### MgZnW2O8 (P2): finding the biaxial strain in the (001) plane that gives the wanted effective hole mass

At which biaxial strain in the (001) plane does the effective hole mass of MgZnW2O8 (P2) come to 2.38 mₑ, within 0.01 mₑ? We run PBE calculations in CP2K to find out. We restrict the search to 0, +1, +2 and +3 %, since the setup allows runs at these settings only.

At +3 %, the first calculation yields 2.60 mₑ. At the outermost setting the first run gives a value that is too high. The remaining candidates all lie on one side, and the next run, with +2 %, gives 2.48 mₑ.

By a linear estimate, the target lies at about +1.2 %. The run at +1 %, the nearest available setting, gives 2.38 mₑ. That meets the tolerance, and the search for 2.38 mₑ ends here.